The question is which of 11 crystals that contain yttrium has an effective hole mass of 0.44 mₑ, within 0.06 mₑ. I calculate the effective hole mass for one candidate at a time with r2SCAN in the unnamed code.

Earlier calculations give the following minimum direct gap for the candidates.

| candidate | structure | minimum direct gap (eV) |
|---|---|---|
| LaYV2O8 | I-4 | 3.324 |
| Y3In2N5 | R-3m | 2.075 |
| Y6AlInN8 | C2/m | 1.258 |
| YGa3N4 | Cm | 2.069 |
| YSc3AlN5 | R3m | 1.501 |
| Y2Sc5GaN8 | P4/mmm | 0.565 |
| YSc2N3 | P2_1/m | 0.411 |
| LaYSc2O6 | P4/mmm | 3.064 |
| YScN2 | P4/mmm | 0.427 |
| YNbO4 | C2/c | 4.310 |
| Y6ScAlN8 | C2/m | 0.936 |

In earlier results for crystals that contain yttrium, the ones with a larger minimum direct gap have mostly shown a larger effective hole mass. This guides which candidate I try next. For the first candidate, LaYV2O8, the result is 2.30 mₑ. The last value is too high. I continue with YSc2N3, whose minimum direct gap of 0.411 eV is smaller, and get 0.36 mₑ. Drawing a straight line through the last two results gives a minimum direct gap of about 0.531 eV for the target. Of those left, Y2Sc5GaN8 is closest, at 0.565 eV. The result is 0.37 mₑ. With the result below the target, I go to a larger minimum direct gap and calculate Y6AlInN8 (1.258 eV). It gives 0.69 mₑ. I estimate with a straight line through the last two results that the target lies at a minimum direct gap of about 0.717 eV. The nearest remaining candidate, Y6ScAlN8 (0.936 eV), gives 0.40 mₑ. With this crystal the target is met, and I end the search after five runs.